At which share of S replaced by Se does the band gap of K2S3 (Cmc2_1) come to 0.63 eV, give or take 0.02 eV? We answer this with PBEsol runs in the unnamed code. The available settings are limited to 0, 33.3, 50, 83.3 and 100 %, and the answer must be sought among these.

We started at 33.3 % and got 0.97 eV. Above target. A second run at 0 % should show the direction. It gives 1.21 eV. Drawing a straight line through the last two points puts the target near 80 %. So next is 83.3 %: 0.69 eV. Going by a linear estimate, about 93 %. The nearest setting is 100 %, giving 0.64 eV. Close enough to 0.63 eV, so we're done.